This search asks which of 12 crystals of space group P6_3mc that contain oxygen reaches a density of 7.6 g/cm³, with a tolerance of 0.2 g/cm³. The calculations use PBE in VASP and treat the candidates one by one. The table below gives the mean atomic mass of each candidate, a value we already know before the search begins.

```
candidate  mean atomic mass (u)
Mg2Hf3O8                   54.8
CdO                        64.2
MgO                        20.2
LiCoO2                     24.5
AlNO4                      17.5
CoAgO2                     49.7
Mg2Ti3O8                   24.6
Ba3GaPO7                   52.1
CdHBrO                     52.3
Zn2GeO3                    41.9
Mg2Zr3O8                   34.6
Zn2CdO3                    48.5
```

We can let earlier results guide the search. Among crystals of space group P6_3mc that contain oxygen, those with a higher mean atomic mass have mostly also shown a higher density.

1. A first calculation for LiCoO2 gives 4.9 g/cm³.
2. To bring the value up toward the target, we pick a crystal with a higher mean atomic mass, namely CoAgO2 with 49.7 u. It yields 7.5 g/cm³.

So this is the crystal we were looking for, with a result close enough to 7.6 g/cm³. The search took two runs.